**Finding a crystal with a specified density of states near the Fermi level among crystals that contain strontium**

Which of 9 crystals that contain strontium reaches a density of states near the Fermi level of 0.46 states/eV per atom, within 0.02 states/eV per atom? We answer by computing candidates in turn with PBE+rVV10L in VASP. The crystal structures were relaxed beforehand with PBEsol. The mean atomic mass is already known for every candidate, as listed below.

| candidate | mean atomic mass (u) |
|---|---|
| SrRuSe3 (Imma) | 85 |
| SrRuO3 (I4/mcm) | 47 |
| SrRuO3 (cubic perovskite) | 47 |
| Sr2ZrRuO6 (P4/mmm) | 46 |
| SrCaTa2O6 (I-42m) | 59 |
| Sr3Zr3Sn2C2 (P-4m2) | 80 |
| SrRuO3 (Imma) | 47 |
| Sr2TiRuO6 (P4/mmm) | 42 |
| SrRuS3 (Imma) | 57 |

In earlier results for crystals that contain strontium, a higher mean atomic mass usually accompanies a higher density of states near the Fermi level. Candidates are chosen with this in mind.

The first candidate is SrRuS3. Its density of states near the Fermi level comes out as 0.77 states/eV per atom. Since the value is above the target, we try Sr2TiRuO6, with a lower mean atomic mass of 42 u. This gives 0.34 states/eV per atom. By a linear estimate, the target corresponds to a mean atomic mass of about 46 u. Sr2ZrRuO6, at 46 u, is the nearest remaining choice. It yields 0.28 states/eV per atom. The result for Sr2ZrRuO6 moved away from the target, against the rule of thumb. The mean atomic mass is therefore not the only factor. The search continues. Since the value is below the target, we try SrRuO3 (I4/mcm), with a higher mean atomic mass of 47 u. This gives 0.46 states/eV per atom. This crystal is therefore the one sought, and the search ends.